**Search among crystals that contain cadmium for a wanted band gap**

Question: which of 14 crystals that contain cadmium has a band gap of 0.43 eV, within 0.06 eV? The band gap is calculated for one candidate at a time with PBE in the unnamed code. Formation energy of each candidate, from earlier calculations:

```
candidate     structure  formation energy (eV/atom)
ZnCd4HgSe5S          P1                      -0.568
HfCd2SnO6            R3                      -1.924
Zn2In2CdO6          R3m                      -1.336
Cd6Te2SeS3         P31m                      -0.553
Zn3Cd2Te2S3         R3m                      -0.542
Mg2ZnCdTe4           Cm                      -0.657
CdS            wurtzite                      -0.660
CdSnAs2           I-42d                      -0.135
ScAl2InCd2O8         Pm                      -2.190
Ga3InCd2O8         R-3m                      -1.562
CdTe          NiAs type                      -0.259
SrCd2Sb2          P-3m1                      -0.517
CrCd2NiPt2          R3m                       0.200
Mg3Cd3Se5S         P3m1                      -0.950
```

Earlier results for crystals that contain cadmium show that a higher formation energy mostly goes with a smaller band gap. This guides the choice of the next candidate.

First run on Ga3InCd2O8: 1.27 eV. Since the value is above the target, CdS follows, with its higher formation energy of -0.660 eV/atom. It gives 1.11 eV. The result is too high. The next candidate is CrCd2NiPt2, with a higher formation energy of 0.200 eV/atom. It gives 0.00 eV. Straight-line estimate: formation energy -0.133 eV/atom. Next: CdSnAs2, at -0.135 eV/atom. Result 0.00 eV. A lower formation energy should raise the result. Candidate ZnCd4HgSe5S (-0.568 eV/atom) gives 0.38 eV. That matches the target within tolerance. The search ends with this crystal.